The aim is to find which of 10 crystals that contain palladium has a Young's modulus of 304 GPa, to within 8 GPa. The Young's modulus is calculated for one candidate at a time with PBE in VASP.

Earlier calculations give the following values of volume per atom for the candidates.

| candidate | structure | volume per atom (Å³) |
|---|---|---|
| CoPdSiGe | P4mm | 13.7 |
| PdS | rock salt | 16.1 |
| PdPtSi | P-62m | 14.7 |
| Pd3Rh | Cu3Au type | 15.0 |
| MgPdO2 | Pmna | 12.4 |
| CdPd | WC type | 17.9 |
| PdRu | P4/mmm | 14.5 |
| Be5Pd | F-43m | 9.0 |
| NiPd | WC type | 13.4 |
| LaPd2Sn | P4/mmm | 21.9 |

In earlier work on crystals that contain palladium, those with a larger volume per atom were mostly found to have a lower Young's modulus. Candidates are picked with this in mind.

Starting with MgPdO2 gives a Young's modulus of 97 GPa. With the value below the target, a candidate with a smaller volume per atom is needed, and Be5Pd (9.0 Å³) gives 298 GPa. That matches the target of 304 GPa to within tolerance, so this crystal is the one sought, found after two runs.